The question is at which biaxial strain in the (001) plane the mean nearest-neighbour distance of Al2InAs2N (I-4m2) reaches 2.262 Å, within 0.001 Å. I answered it with PBEsol calculations in VASP 6.6.1. The settings available are -1, 0, +1 and +2 %. No other values can be run.

A first calculation at 0 % comes out at 2.254 Å.

The value so far is too low. Since stretching a crystal usually moves its atoms apart, the next setting to try is +2 %, and that gives 2.270 Å.

From the last two results, a straight line hits the target at roughly +1.0 %. The nearest setting, +1 %, gives 2.262 Å.

That meets the target within the tolerance, and the search ends here.